The target is a minimum optical phonon frequency of 143.40 cm⁻¹, within 2.00 cm⁻¹. There are 11 crystals of space group P3m1 to choose from. Each is calculated in turn with SevenNet-l3i5+D3(BJ) in SevenNet 0.13.0.

We start from known values of the mean nearest-neighbour distance. Earlier calculations give them for all candidates, as listed below.

```json
[
  {"candidate": "LaAgSeO", "mean nearest-neighbour distance (Å)": 2.4558},
  {"candidate": "CaPb2I6", "mean nearest-neighbour distance (Å)": 3.1994},
  {"candidate": "Al2Ga6TeSe7", "mean nearest-neighbour distance (Å)": 2.4792},
  {"candidate": "MgHgS2", "mean nearest-neighbour distance (Å)": 2.4727},
  {"candidate": "LaAgTeO", "mean nearest-neighbour distance (Å)": 2.4390},
  {"candidate": "LaAgSO", "mean nearest-neighbour distance (Å)": 2.4057},
  {"candidate": "LuScO3", "mean nearest-neighbour distance (Å)": 2.1534},
  {"candidate": "Zr2SeS3", "mean nearest-neighbour distance (Å)": 2.5853},
  {"candidate": "HfSnSe2S2", "mean nearest-neighbour distance (Å)": 2.6089},
  {"candidate": "Zn3HgTe4", "mean nearest-neighbour distance (Å)": 2.6677},
  {"candidate": "In4Se3S", "mean nearest-neighbour distance (Å)": 2.6254}
]
```

We choose candidates using a trend in earlier results for crystals of space group P3m1. In these, the minimum optical phonon frequency is mostly lower when the mean nearest-neighbour distance is larger.

The search begins with CaPb2I6. Its minimum optical phonon frequency is 10.97 cm⁻¹.

The result is below the target. The next choice is LaAgSO, with a smaller mean nearest-neighbour distance of 2.4057 Å. It gives 33.58 cm⁻¹.

This is under the target. Next is LuScO3, with a smaller mean nearest-neighbour distance of 2.1534 Å. The result is 143.97 cm⁻¹.

The result is close enough to the target of 143.40 cm⁻¹. This crystal is the answer, found after three runs.